### Search for a wanted effective electron mass among crystals that contain mercury

Among 9 crystals that contain mercury, the task is to find one with an effective electron mass of 0.168 mₑ, within 0.010 mₑ. The effective electron mass is calculated with PBEsol in SIESTA, one candidate at a time. All calculations used structures that had been relaxed beforehand with r2SCAN.

For each candidate, the band gap has been calculated before. These values are collected in the table below.

| candidate | structure | band gap (eV) |
|---|---|---|
| Mg3Hg2O5 | R-3m | 0.516 |
| Ba2HgB2O6 | R-3m | 1.836 |
| In2HgS4 | I-4 | 1.260 |
| Al2HgS4 | I-4 | 2.229 |
| Sr2HgB2O6 | R-3m | 1.564 |
| HgPb2B2O6 | R-3m | 1.764 |
| Ga2HgS4 | I-4 | 1.767 |
| MgCd2Hg3S6 | P3m1 | 0.391 |
| Ca2HgB2O6 | R-3m | 1.353 |

The selection is guided by a trend seen in earlier results for crystals that contain mercury: a larger band gap mostly comes with a larger effective electron mass. A first calculation for Al2HgS4 gives an effective electron mass of 0.259 mₑ. Since the value is too high, the next choice is HgPb2B2O6, with a smaller band gap of 1.764 eV. The result is 0.406 mₑ. The result for HgPb2B2O6 moved away from the target, against the rule of thumb, so the band gap does not settle the matter on its own. The search continues. Since the value is too high, the next choice is MgCd2Hg3S6, with a smaller band gap of 0.391 eV. The result is 0.061 mₑ. Since the value is too low, the next choice is Mg3Hg2O5, with a larger band gap of 0.516 eV. The result is 0.173 mₑ. That value is close enough to 0.168 mₑ, so this crystal is the one sought, found after four runs.